The question here is at which pressure the lattice parameter a of Al6Cu2Rh (C2/m) reaches 7.903 Å, within 0.020 Å, and we answer it with PBEsol calculations in SIESTA 5.4.2. Now, runs can be done at 0, 5, 10 and 15 GPa, but not at any other setting.

First we try 0 GPa. That gives 8.123 Å. What we have so far is too high. Physics helps here: pressure usually shortens the lattice parameters. Following that, the next setting is 5 GPa, and it gives 8.026 Å. The linear estimate from the last two runs is about 11.3 GPa. We take 10 GPa, as close as we can get, which gives 7.940 Å. We're heading in the right direction, just not far enough yet. Going on to 15 GPa gives 7.864 Å. Neither neighbouring setting does the job. The result for 10 GPa and the one for 15 GPa bracket the target of 7.903 Å, but both are outside the tolerance, so the search stops without a match. The nearer one is 10 GPa, at 7.940 Å, and interpolating linearly between them puts the target at about 12.4 GPa.